For a set of 11 crystals of space group Cmmm that contain fluorine, the task is to find one with a density of 3.8 g/cm³, within 0.1 g/cm³. Candidates are calculated one by one with PBE in VASP. Each candidate's mean atomic mass is known in advance and is given in the following table.

```
candidate  mean atomic mass (u)
CoPdF4                     40.2
Cs4HI2F                   100.7
MgMnF4                     25.9
MgFeF4                     26.0
Na2PrTe2F                  76.8
CoPtF4                     55.0
FeCoF4                     31.8
MgCoF4                     26.5
CsPbCl2F                   86.0
CaMgF4                     23.4
VBiN2F2                    54.3
```

Earlier results for crystals of space group Cmmm that contain fluorine show that those with a higher mean atomic mass mostly have a higher density. This was used to guide the choice of the next candidate. The first calculation, for VBiN2F2, gives 6.3 g/cm³. Because this is too high, we move to a lower mean atomic mass and calculate MgMnF4, whose mean atomic mass is 25.9 u. This gives 3.5 g/cm³. A straight line through the last two results puts the target at a mean atomic mass of about 28.9 u. Of the remaining candidates, MgCoF4 comes nearest (26.5 u), and it gives 3.8 g/cm³. The result matches the target of 3.8 g/cm³ within the tolerance, so this crystal is the one sought.